The goal is a mean nearest-neighbour distance of 2.4047 Å for TiSnPb2S6 (Amm2), within 0.0008 Å. The setting varied is the pressure. Calculations use AM05 in VASP. Calculations are restricted to the settings 0, 1, 2 and 4 GPa.

Run one uses 1 GPa. It yields 2.4065 Å. The current value is too high. It is known that pressure usually brings the atoms closer together. The search therefore moves to 4 GPa, which gives 2.3949 Å.

One result at 1 GPa and one at 4 GPa lie on either side of the target. A run at 2 GPa falls between these settings. Its result is 2.4044 Å. The target of 2.4047 Å is reached within the tolerance. The search stops after three runs.